Finding a target band gap among crystals of four elements

Goal: a band gap of 1.8 eV, to within 0.1 eV. The candidates are 11 crystals of four elements. G0W0@HSE06 calculations in VASP are run for one at a time. Each crystal structure was first relaxed with PBEsol, then used in these calculations.

Each candidate comes with a known mean atomic mass:

| candidate | structure | mean atomic mass (u) |
|---|---|---|
| LiIn3Sb2Te2 | P-4m2 | 106.27 |
| Mg2ZnPbTe4 | Cm | 103.95 |
| Cs2InAgCl6 | Fm-3m | 70.12 |
| Zn4Te2SeS | Cm | 78.47 |
| ZnSiAsP | I2_12_12_1 | 49.84 |
| Ca3ZrTi2O9 | P-3m1 | 30.08 |
| K3NaH4S4 | P1 | 22.71 |
| Cs2AgBiCl6 | Fm-3m | 79.54 |
| SrMnWO6 | P312 | 46.93 |
| Mg3ZnGe2O8 | R-3m | 29.40 |
| SrMnSeO6 | P312 | 35.28 |

We can use a trend here. Earlier results for crystals of four elements show that the band gap is mostly smaller where the mean atomic mass is higher. This points to the next candidate. We start with Cs2InAgCl6. The result is 3.1 eV. The value is above the target. Next is Mg2ZnPbTe4, with a higher mean atomic mass of 103.95 u. It gives 1.9 eV. The result matches 1.8 eV within the tolerance. The search among the crystals stops here.